Which of 12 crystals of four elements has a formation energy of -2.0318 eV/atom, within 0.1000 eV/atom? We calculate the formation energy one candidate at a time with MACE-MPA-0 in MACE. The following table collects the mean nearest-neighbour distance of the candidates from earlier calculations.

| candidate | structure | mean nearest-neighbour distance (Å) |
|---|---|---|
| AlGaAsP | Pmc2_1 | 2.409 |
| YSc3In2N6 | C2/m | 2.289 |
| TiNbVN3 | C2/m | 2.070 |
| BaMnPbSb | Imm2 | 3.100 |
| La3BiCl4O4 | I4mm | 2.617 |
| Ta2NbMoC4 | C2/m | 2.204 |
| Li3AlGa2O6 | P-31m | 2.018 |
| Ge4Te2SeS | P2/m | 2.834 |
| Mg2ZnCdO4 | I4/mmm | 2.167 |
| TaNbWC3 | Imm2 | 2.199 |
| Zn4TeSeS2 | P3m1 | 2.412 |
| Hf3Si4GeO16 | P1 | 1.707 |

Earlier results for crystals of four elements show that those with a larger mean nearest-neighbour distance mostly have a higher formation energy, and this guides the choice.

First we calculate TaNbWC3 and obtain -0.3386 eV/atom. The last value lies above the target, so the next candidate needs a smaller mean nearest-neighbour distance. We choose Hf3Si4GeO16 (1.707 Å), which gives -2.9918 eV/atom. The linear estimate through the last two points is a mean nearest-neighbour distance of 1.885 Å. The nearest candidate still open is Li3AlGa2O6, with 2.018 Å. The result is -2.2729 eV/atom. By linear estimate from the last two results, the target lies near a mean nearest-neighbour distance of 2.122 Å. The closest remaining candidate, Mg2ZnCdO4 at 2.167 Å, gives -1.9746 eV/atom. The result identifies this crystal as the one sought, which completes the search.